The aim is to find, among 14 crystals that contain germanium, one with a band gap of 1.693 eV to within 0.200 eV. Each candidate is calculated in turn with HSE06 in VASP 6.6.1. The crystal structures had been relaxed with r2SCAN before these calculations. The mean atomic masses of the candidates, known in advance, are:

```
candidate	mean atomic mass (u)
Cu2HgGeTe4 (I-4)	113.84
Sc2GeTe3Se (Imm2)	89.19
ZrHfGe2O8 (P422)	45.25
Li2GeSe3 (Imm2)	53.90
ZrPtGe (half-Heusler)	119.64
Mg3ZnGe2O8 (R-3m)	29.40
ScGa11Ge6O30 (P1)	35.99
Li2GeTe3 (Imm2)	78.22
Cu2HgGeTe4 (Aem2)	113.84
Si3Ge4Sn (P-43m)	61.69
TiSi2GeO8 (Pm)	25.39
Si3GeSn2 (Imm2)	65.72
Ge3Sn (P-4m2)	84.15
Zr2Zn4SiGeN8 (P1)	41.05
```

The choice is guided by earlier results for crystals that contain germanium: where the mean atomic mass is higher, the band gap is mostly smaller.

We begin with ScGa11Ge6O30, which gives 4.563 eV.

To bring the value down, the next candidate has a higher mean atomic mass. This is Ge3Sn at 84.15 u, giving 0.000 eV.

A linear estimate from the last two results gives a mean atomic mass of about 66.28 u. The closest remaining candidate is Si3GeSn2, at 65.72 u, which yields 0.859 eV.

The straight line through the last two results reaches the target at a mean atomic mass of about 47.83 u. Next is ZrHfGe2O8, whose mean atomic mass of 45.25 u is nearest, and the result is 5.461 eV.

From the last two results, a linear estimate points to a mean atomic mass of roughly 62.01 u. Among those left, Si3Ge4Sn is closest with 61.69 u. It returns 0.801 eV.

Linear estimate from the last two results: a mean atomic mass of about 58.54 u. The nearest remaining candidate, Li2GeSe3 at 53.90 u, gives 1.538 eV.

This is within the tolerance, so this crystal is the one sought.